## Finding the strain along [010] under uniaxial stress that gives Cs3RbCl4 (Cmmm) the wanted volume per atom

What we want is the strain along [010] under uniaxial stress at which Cs3RbCl4 (Cmmm) has a volume per atom of 35.69 Å³, give or take 0.04 Å³. To find it, we run PBE calculations in GPAW 26.7.0. The runs available to us cover -1, 0, +1 and +2 %, and nothing in between.

We start at +1 % and get 35.96 Å³. We are too high at this point. The physics helps here: stretching a crystal usually gives it more volume. So we move to -1 %, and that gives 35.45 Å³. Put a straight line through the last two results and it crosses the target around -0.1 %. The closest setting on offer is 0 %, which gives 35.70 Å³. That is within the tolerance, so we stop.